The aim is to identify which of 11 cadmium-doped crystals has a substitution energy of 3.39 eV, within 0.20 eV. The substitution energy is calculated for one candidate at a time with SevenNet-l3i5 in SevenNet 0.13.0.

The distance to the site's neighbours of each candidate is known from earlier calculations and is listed below.

```
candidate  crystal structure                                                               defect  mean distance to neighbours (Å)
LiAlS2                  P3m1                                           Cd-doped, cell of 36 atoms                             2.63
LaYAlGaO6                 R3                                           Cd-doped, cell of 40 atoms                             2.22
ZnPd6Pb               P4/mmm                                           Cd-doped, cell of 32 atoms                             2.86
NaLiN2O6                 R-3                                           Cd-doped, cell of 40 atoms                             2.31
Li2O                    R-3m  Cd-doped, +1.6% biaxial strain in the (111) plane, cell of 24 atoms                             2.24
AuSn               NiAs type                                           Cd-doped, cell of 32 atoms                             2.97
AlGaO3                    Cm                                           Cd-doped, cell of 30 atoms                             2.10
TaBiSN2                P-6m2                                           Cd-doped, cell of 30 atoms                             2.38
Al13Os4                 C2/m                                           Cd-doped, cell of 34 atoms                             2.84
InP                 wurtzite                                           Cd-doped, cell of 36 atoms                             2.58
Al4As3P                 Pmm2                                           Cd-doped, cell of 32 atoms                             2.65
```

The choice of candidates is guided by earlier results for cadmium-doped crystals, in which a larger distance to the site's neighbours mostly goes with a lower substitution energy.

The search begins with Cd-doped LaYAlGaO6, giving 7.04 eV.

Since the value was above the target, Cd-doped Al4As3P was tried next, with a larger distance to the site's neighbours of 2.65 Å. The result was 0.91 eV.

To bring the value up, the next pick had a smaller distance to the site's neighbours. It was Cd-doped NaLiN2O6, whose distance to the site's neighbours was 2.31 Å, and the result was 1.91 eV.

Being below the target, the result points to a smaller distance to the site's neighbours. For Cd-doped Li2O (distance to the site's neighbours 2.24 Å), the calculation gave 3.50 eV.

The target of 3.39 eV is thereby met within the tolerance, and this crystal is identified as the one sought.